This search looks for the biaxial strain in the (001) plane that gives IrRe3 (I4/mmm) a density of 20.788 g/cm³. The tolerance is 0.050 g/cm³. Each run uses MACE-MPA-0 in MACE 0.3.16. The search is limited to -2, -1, 0, +1 and +2 %. Runs cannot be made at any other setting.

The first run is at +2 %. It gives 20.523 g/cm³.

The value so far is too low. It is known that stretching a crystal usually lowers its density. The next setting is therefore 0 %. It gives 21.041 g/cm³.

A straight line through the last two runs reaches the target at about +1.0 %. The nearest available setting is +1 %. It gives 20.780 g/cm³.

The target is met. The search ends here, after three runs.